Selecting crystals that contain zinc by mean nearest-neighbour distance

This entry searches 14 crystals that contain zinc for a mean nearest-neighbour distance of 2.646 Å within 0.040 Å. Each candidate is calculated in turn with PET-MAD-S 1.6 in UPET.

The candidates and their mean atomic masses, known in advance:

| candidate | mean atomic mass (u) |
|---|---|
| ZnSnSbAs (R3m) | 95.2 |
| TiZn (CsCl type) | 56.6 |
| MgZnSe2 (Cm) | 61.9 |
| MgSc4ZnSe8 (F-43m) | 64.4 |
| Zn4Si3GeN8 (P1) | 33.2 |
| MgZn3CdSe5 (R3m) | 72.8 |
| Zn2SiGeN4 (Pc) | 35.9 |
| K6ZnTe4 (P6_3mc) | 73.7 |
| ZnPb4Se4S (I4mm) | 124.2 |
| Zn3Se2S (P3m1) | 64.4 |
| ZnCdTe2 (Pmn2_1) | 108.2 |
| ZnCdCuTe3 (Imm2) | 104.0 |
| Zn2SiSnN4 (Pc) | 41.7 |
| La2ZnP2Te (P-6m2) | 88.8 |

Earlier results for crystals that contain zinc show that those with a higher mean atomic mass mostly have a larger mean nearest-neighbour distance. This trend guides the choice of candidates, and it applies only to crystals that contain zinc.

1. A first calculation for Zn2SiSnN4 yields 1.885 Å.
2. This is too low, so a crystal with a higher mean atomic mass is next: ZnSnSbAs, with 95.2 u. It gives 2.597 Å.
3. By linear estimate from the last two results, the target lies near a mean atomic mass of 98.9 u. The closest remaining candidate, ZnCdCuTe3 at 104.0 u, gives 2.630 Å.

This crystal is the one sought, and the search ends after three runs.